Calculations with PBEsol in the unnamed code were run on 15 crystals of three elements, one at a time, to find one whose effective electron mass reached 0.64 mₑ within 0.04 mₑ. Values of minimum direct gap from earlier calculations, one per candidate:

| candidate | structure | minimum direct gap (eV) |
|---|---|---|
| Cd5Se2S3 | R3m | 0.6 |
| Ga2HgSe2 | C2/m | 1.0 |
| Sr2ZnH6 | I4/mmm | 2.5 |
| KNbO3 | R3m | 3.0 |
| Ba3Sc2O6 | I4/mmm | 2.1 |
| BaW2S6 | C2/m | 0.8 |
| Si2Sb2O7 | Fd-3m | 2.5 |
| HfSiO4 | P-6m2 | 4.9 |
| Zn3HgTe4 | P6_3mc | 0.7 |
| ScIn3O6 | R3 | 2.3 |
| AlIn4P5 | R3m | 0.9 |
| Na2TeO3 | Pma2 | 3.2 |
| HfWO5 | Pmn2_1 | 1.1 |
| Ga4InN5 | R-3m | 0.9 |
| Sr3PbO4 | Pm-3m | 1.5 |

For crystals of three elements, earlier results showed minimum direct gap and effective electron mass rising together: where the minimum direct gap was larger, the effective electron mass was mostly larger as well. The candidates were chosen accordingly.

The search began with ScIn3O6. Result: 0.27 mₑ.

The last result was below the target. Next was Na2TeO3, chosen for its larger minimum direct gap of 3.2 eV, and it gave 0.97 mₑ.

Linear estimate from the last two results: target at a minimum direct gap of about 2.8 eV. Closest remaining candidate was KNbO3 (3.0 eV). Result: 0.67 mₑ.

Its result lay within the tolerance, so this was the crystal looked for. The search ended after three runs.